The task: find, among 13 crystals that contain aluminium, a crystal whose minimum direct gap is 6.65 eV within 0.20 eV. We run PBE in FLEUR, one candidate at a time. The crystal structures were relaxed beforehand with PBEsol, a different method from the one used here.

Here is the mean atomic mass of every candidate, which we know beforehand.

```
candidate                 mean atomic mass (u)
AlGa3O6 (Cm)                             33.21
LiAlO2 (R-3m)                            16.48
Al3GaO6 (R-3)                            24.67
YAlO3 (R-3c)                             32.78
Al3Sb2P (I-4m2)                          59.24
Al2GaN3 (I4/mmm)                         27.62
Ga3AlN4 (P-43m)                          36.52
Sc4AlN5 (I4/m)                           27.68
YAlO3 (R-3)                              32.78
Al4Sb3P (P-4m2)                          63.02
AlGaO3 (R3m)                             28.94
YAlO3 (cubic perovskite)                 32.78
Al2GaSb3 (I-4m2)                         81.49
```

Earlier results for crystals that contain aluminium show that those with a higher mean atomic mass mostly have a smaller minimum direct gap. We use this to choose the next candidate.

1. We start with Sc4AlN5: 1.14 eV.
2. Too low, which points to a lower mean atomic mass. LiAlO2, at 16.48 u, gives 6.59 eV.

The search stops with this crystal, since it is the one we were looking for.